Question: which of the 9 crystals of space group I-42d that contain tellurium reaches an elastic constant C12 of 20 GPa, within 1 GPa? It is answered by calculating one candidate at a time with PBEsol in VASP 6.6.1.

For each candidate, earlier calculations provide the formation energy:

```
candidate  formation energy (eV/atom)
TlCuTe2                       -0.0795
MgCdTe2                       -0.5976
LiAlTe2                       -0.6635
AlCuTe2                       -0.2935
AlAuTe2                       -0.2340
NaAlTe2                       -0.6237
CuBTe2                         0.1506
Hg2TeSe                       -0.1684
AlAgTe2                       -0.2954
```

To choose the next candidate, use the trend seen earlier for crystals of space group I-42d that contain tellurium: those with a higher formation energy mostly have a higher elastic constant C12.

Candidate one, TlCuTe2, has an elastic constant C12 of 39 GPa. The result lies above the target, so MgCdTe2, whose formation energy is lower at -0.5976 eV/atom, is tried. It gives 34 GPa. Since the value is too high, the search moves to a lower formation energy. The choice is LiAlTe2 (-0.6635 eV/atom), which gives 20 GPa. Match found. The search is complete after three runs.